I am looking for a crystal among 16 films that contain cadmium whose ionisation energy is 6.0 eV, give or take 0.1 eV. Each candidate is calculated separately with HSE06@PBE in GPAW 26.7.0. The crystal structures were relaxed beforehand with r2SCAN.

From earlier calculations I already have the band gap of every candidate. They are listed here.

\begin{tabular}{lrrr}
\hline
candidate & crystal structure & film & band gap (eV) \\
\hline
ZnCd2SeS2(100) & I-4m2 & 4.1 Å & 2.9 \\
Cd3Se2S(010) & Cmc2\_1 & 3.7 Å & 2.7 \\
ZnCdTe2(11-20) & P3m1 & 8.8 Å & 2.5 \\
ZnCd2Se2S(100) & I-4m2 & 8.4 Å & 2.4 \\
MgCdS2(11-20) & P3m1 & 6.1 Å & 3.5 \\
MgCd2Te2Se(11-20) & P3m1 & 6.7 Å & 2.5 \\
CdSeO4(100) & Pmn2\_1 & 13.1 Å & 4.0 \\
BaCdSbF(100) & P4/nmm & 4.6 Å & 1.2 \\
Cd3TeSe2(10-10) & P6\_3mc & 7.6 Å & 1.8 \\
ZnCdSeS(010) & Pmc2\_1 & 21.1 Å & 2.1 \\
CdBiS2Br(100) & C2/m & 6.6 Å & 1.8 \\
MgCdTe2(11-20) & R3m & 9.2 Å & 2.6 \\
CdSe(110) & zinc blende & 8.7 Å & 2.1 \\
BaCd2P2(11-20) & P-3m1 & 8.9 Å & 1.3 \\
Zn2CdSeS2(11-20) & P3m1 & 7.9 Å & 2.8 \\
CdP2(010) & Pna2\_1 & 8.2 Å & 1.3 \\
\hline
\end{tabular}

My choice follows a trend from earlier results for films that contain cadmium: a larger band gap mostly means a higher ionisation energy.

Starting with BaCdSbF(100), I obtain an ionisation energy of 3.8 eV.

The value lies below the target, which points to a larger band gap. The next candidate is Cd3Se2S(010), with 2.7 eV, and it yields 6.3 eV.

The value lies above the target, which points to a smaller band gap. The next candidate is ZnCdTe2(11-20), with 2.5 eV, and it yields 5.8 eV.

A linear estimate from the last two results points to a band gap near 2.6 eV. The closest remaining crystal is MgCdTe2(11-20), at 2.6 eV, which gives 6.0 eV.

The result meets the target value 6.0 eV, so this is the crystal I was looking for.